At which biaxial strain in the (100) plane does the maximum zone-centre phonon frequency without LO shift of GaAl3As4 (Amm2) reach 365 cm⁻¹, within 1 cm⁻¹? This is answered here by calculations with PBEsol in VASP 6.6.1. For reference, the available settings are -2.4, -1.2, 0, +1.2 and +2.4 %, and no others.

The search starts at 0 %, with a result of 376 cm⁻¹. Since the result is too high and the direction is not yet known, the next run is at -2.4 %. It yields 386 cm⁻¹.

A linear estimate from the last two runs puts the target near +2.6 %. The closest setting that can be used is +2.4 %, and it gives 365 cm⁻¹. This lies within the tolerance, so the search ends after three runs.